# A wanted strain normal to the plane for YSc2In2N5 (R-3m) by adjusting the biaxial strain in the (11-20) plane

Calculations with PBEsol in Quantum ESPRESSO 7.5 are used to find the biaxial strain in the (11-20) plane at which the strain normal to the plane of YSc2In2N5 (R-3m) equals 0.31 % within 0.06 %. The choice is limited to -1, -0.5, +0.5 and +1 %, since calculations are possible at these settings and at no others.

A first run at -1 % yields 0.61 %. It is known that a crystal that is stretched in a plane usually gets thinner across it. Because the current value is too high, the next run used +0.5 % and obtained -0.29 %. A straight line through the last two runs reaches the target at about -0.50 %. The nearest available setting, -0.5 %, gives 0.30 %. This is within the tolerance. The search is complete after three runs.